My aim was to find a crystal among 10 crystals that contain caesium with a mean nearest-neighbour distance of 3.19 Å, allowing a deviation of 0.01 Å. Each candidate was calculated separately with PBE in VASP.

Since the mean atomic mass was already available for all candidates, I collected it in this table.

| candidate | mean atomic mass (u) |
|---|---|
| CsSnBr2Cl (P4/mmm) | 89.4 |
| Cs2TaAsP (Immm) | 110.5 |
| Cs2LiInBr6 (Fm-3m) | 86.7 |
| Cs4CdHgTe2 (R-3m) | 137.5 |
| Cs2Al2S3O (R-3m) | 54.0 |
| Cs2YAuI6 (P4/mmm) | 131.3 |
| Cs2InAuBr6 (I4/mmm) | 105.7 |
| CsRbPdBiAs (Amm2) | 121.7 |
| Cs2BaSi4 (Ima2) | 73.6 |
| CsLiBrCl (R3m) | 63.8 |

I chose the next candidate based on earlier results for crystals that contain caesium, where a higher mean atomic mass usually comes with a larger mean nearest-neighbour distance. I started with Cs2TaAsP, which gave 2.90 Å. Since the result was below the target, I moved to a higher mean atomic mass and tried Cs2YAuI6 (131.3 u), which gave 3.18 Å. So this is the crystal I was searching for, and I stopped at this point.